The question for MgPbS2 (Pmmn) is which strain along [100] under uniaxial stress puts its transverse strain at -0.573 %, allowing 0.060 % either way. We find out with PBEsol calculations in Quantum ESPRESSO. Calculations were possible only at -2, -1, +1 and +2 %.

We start at +1 %, which gives -0.280 %.

The value so far is too high. Since a crystal that is stretched in one direction usually shrinks across it, the next setting should lie on the side that corrects this, so we try +2 %, which gives -0.557 %.

With this result inside the tolerance, we can stop the search.